Locating a target Fermi velocity among crystals with the rock-salt structure

The aim was to find which of 10 crystals with the rock-salt structure has a Fermi velocity of 4.883 ×10⁵ m/s to within 0.400 ×10⁵ m/s. Candidates were calculated one after another with GPAW at the SCAN level. The mean nearest-neighbour distance of each candidate, as known from earlier calculations, is listed in the following table.

```
candidate  mean nearest-neighbour distance (Å)
InAs                                      2.83
NbC                                       2.23
YS                                        2.76
MgSn                                      2.95
SnAs                                      2.87
TiN                                       2.12
SnSb                                      3.06
GaAs                                      2.66
VCl                                       2.65
AgF                                       2.46
```

For crystals with the rock-salt structure, earlier results indicate that the Fermi velocity is mostly higher when the mean nearest-neighbour distance is larger. This relation was applied in selecting the candidates. Initially, AgF was calculated, and its Fermi velocity was found to be 1.579 ×10⁵ m/s. This result is too low, so a crystal with a larger mean nearest-neighbour distance was chosen next: YS, whose mean nearest-neighbour distance is 2.76 Å. It gave 8.941 ×10⁵ m/s. Fitting a straight line to the last two results pointed to a mean nearest-neighbour distance of about 2.59 Å. Next was VCl, with 2.65 Å, the nearest available. Result: 4.645 ×10⁵ m/s. Since this result lies within the tolerance, the search was concluded with this crystal.